Finding the number of layers that gives B2O3 (R-3c) the band gap I want

The aim is to locate the number of layers for which the band gap of B2O3 (R-3c) comes to 4.958 eV within 0.030 eV, using rev-vdW-DF2 in VASP. We can run the calculation at 1, 2, 3 and 4 layers and at no other setting.

The search begins at 1 layer, which gives 5.321 eV. The first run used the setting at the very end of the range, and its result was too high, so the search continued with the settings on the only side left, beginning with 3 layers. It gave 4.771 eV. With the target bracketed by 1 layer and 3 layers, a run at 2 layers between them comes out at 4.939 eV. That meets the target within the tolerance, so we can stop here.